I search 12 films that contain nickel for a maximum atomic spin moment of 1.4 μB ± 0.1 μB, calculating one candidate after another with PBE in VASP 6.6.1. I start from the densities of states near the Fermi level of the candidates, which earlier calculations provide:

```
candidate         crystal structure                     film  DOS within 0.2 eV of the Fermi level (states/eV per atom)
FeNi2(100)                   I4/mmm                    6.3 Å                                                        1.0
AlCoNi(110)            half-Heusler                    3.9 Å                                                        1.3
MnFeCoNi(110)                  P4mm                    8.2 Å                                                        0.7
Fe4Ni3Ru2(10-10)                  –  10 Å, Ru at the surface                                                        1.3
MnFeNi2(100)                  I-4m2                    7.1 Å                                                        1.0
MnNi2(110)                        –   8 Å, Ni at the surface                                                        1.1
NiPd(10-10)                    R-3m                    4.7 Å                                                        1.7
VNi2S2(10-11)                     –    8 Å, V at the surface                                                        0.8
FeNi3(111)                        –  10 Å, Ni at the surface                                                        0.9
Ti4Ta2Ni3(111)                    –  10 Å, Ta at the surface                                                        1.6
Fe5Ni(100)                     Cmmm                    8.1 Å                                                        0.9
CoNiB(010)                     Ima2                    7.5 Å                                                        1.0
```

For films that contain nickel, earlier results show density of states near the Fermi level and maximum atomic spin moment mostly moving in opposite directions: a higher density of states near the Fermi level usually means a smaller maximum atomic spin moment. I pick candidates accordingly.

First, Fe5Ni(100): 2.8 μB. Above the target, so the next candidate should have a higher density of states near the Fermi level. AlCoNi(110), at 1.3 states/eV per atom, gives 1.3 μB. It matches the target of 1.4 μB, and I stop after two runs.